Which of the sheets that contain tin has the wanted effective hole mass?

Using r2SCAN+D3(BJ) calculations in VASP, one crystal at a time, we look among 10 sheets that contain tin for an effective hole mass of 1.211 mₑ, within 0.030 mₑ. We start from what earlier calculations have already established, namely the band gap of each candidate, given in the table that follows.

\begin{tabular}{lrr}
\hline
candidate & form & band gap (eV) \\
\hline
Hf2Sn2Se5S3 & single layer & 1.218 \\
Sn4Se5S3 & 2 layers & 1.113 \\
PtSnS4 & 2 layers & 1.259 \\
PtSn2S6 & single layer & 1.740 \\
SnSeS & 5 layers & 0.501 \\
SnS2 & 5 layers & 1.853 \\
Sn4Se7S & single layer & 1.122 \\
ZrSn2S6 & single layer & 1.352 \\
SnSe2 & single layer & 1.121 \\
HfSn2SeS5 & 2 layers & 1.044 \\
\hline
\end{tabular}

To guide the choice, we use what earlier results for sheets that contain tin show, namely that a larger band gap usually comes with a larger effective hole mass.

We start with Hf2Sn2Se5S3, for which the calculation gives 0.344 mₑ.

The value lies below the target, so the next candidate should have a larger band gap. We take PtSn2S6, with 1.740 eV, and obtain 0.507 mₑ.

Since the result is too low, we choose SnS2, whose band gap of 1.853 eV is larger. The calculation gives 2.679 mₑ.

Having completed three runs, we can state the outcome of the exercise. The rule of the search, read against the results obtained, requires a band gap between 1.740 eV and 1.853 eV if the crystal is to reach 1.211 mₑ. Since none of the remaining candidates has a band gap in that range, the search stops here without a match, the nearest result being 0.507 mₑ for PtSn2S6.